For Zn2SeS (P3m1), we look for the strain along [11-20] under uniaxial stress that brings the uniaxial stress to -1.638 GPa, within 0.200 GPa. The runs are done with PBEsol in the unnamed code. Runs can only be done at -2, -1, +1 and +2 %. Nothing in between is available.

Starting at +1 %, the calculation returns 0.831 GPa. We know that more stretching needs more tensile stress. With the value so far too high, the next setting to try is -1 %. It gives -0.865 GPa.

The linear estimate from the last two runs puts the target near -1.9 %. We run at -2 %, the closest setting, and obtain -1.764 GPa. This meets the tolerance, which ends the search after three runs.